Using GPAW with PW91, candidates from 13 films that contain tellurium are calculated one by one until the ionisation energy matches 5.88 eV within 0.04 eV. The crystal structures were relaxed beforehand with PBE, a different method from the one used for these values. Before starting, look at the band gap of the candidates, which earlier calculations provide:

```
candidate	crystal structure	film	band gap (eV)
GeSn2Te2Se(010)	P2_1/m	6.5 Å	0.71
Ge2SnTe2S(010)	Cm	8.4 Å	0.80
MgZnCd2Te4(010)	Cm	4.6 Å	2.39
MgZnTe2(11-20)	P3m1	8.9 Å	2.19
ZnTe(10-10)	wurtzite	3.8 Å	2.08
Zn2TeSe(11-20)	R3m	6.3 Å	1.72
Pb3TeSe2(100)	Immm	8.9 Å	0.87
MgTe(10-10)	wurtzite	12.0 Å	2.42
Ge2SnTe2Se(11-20)	P3m1	6.3 Å	0.63
K6Au6Ge3Te4Se8(010)	–	10 Å, Te at the surface	1.30
PbTe(110)	rock salt	18.6 Å	0.79
PdPtTe2(11-20)	R3m	4.0 Å	0.24
Sb4Te3S3(010)	C2/m	4.1 Å	1.58
```

In earlier results for films that contain tellurium, crystals with a larger band gap mostly show a higher ionisation energy. That is the rule used here to select candidates. Starting with PdPtTe2(11-20), the result is 5.23 eV. The result is too low, so the search moves to a larger band gap. For K6Au6Ge3Te4Se8(010), with 1.30 eV, the value is 4.98 eV. Contrary to the rule of thumb, the result for K6Au6Ge3Te4Se8(010) lies further from the target, which shows that band gap is not all that matters. We carry on. With the value below the target, MgTe(10-10) is chosen for its larger band gap of 2.42 eV. It yields 5.87 eV. The search among the candidates therefore ends with this crystal, whose result lies within the tolerance.